Adjusting biaxial strain in the (001) plane to reach a target volume per atom for CrCS (Pmn2_1)

Search over biaxial strain in the (001) plane for CrCS (Pmn2_1): the volume per atom should come to 10.87 Å³ within 0.02 Å³. Calculations: PBEsol, VASP 6.6.1. Calculations can be done at -0.8, 0, +0.8 and +1.6 % only.

First run at +1.6 %: 10.99 Å³. The last result is too high, and stretching a crystal usually gives it more volume. The next run therefore uses 0 % and gives 10.74 Å³.

A straight line through the last two runs reaches the target at about +0.83 %. Nearest available setting: +0.8 %, giving 10.87 Å³. That lies close enough to the target of 10.87 Å³, and the search stops here after three runs.